**Which biaxial strain in the (0001) plane yields the wanted birefringence for SrPtTeO6 (P312)**

Task: find the biaxial strain in the (0001) plane at which the birefringence of SrPtTeO6 (P312) reaches -0.3728, within 0.0050. Calculations with PBEsol in the unnamed plane-wave code answer this. Runs are possible only at -4.5, -3, -1.5 and 0 %.

The first run, at 0 %, gives -0.4430.
Already at an end of the range, the first run gave a value that is too low. That leaves settings on one side only. Next is -3 %, which gives -0.3707.
Here the search ends, since the result is within the tolerance.
Interpolation between the runs puts exactly -0.3728 at roughly -2.91 %.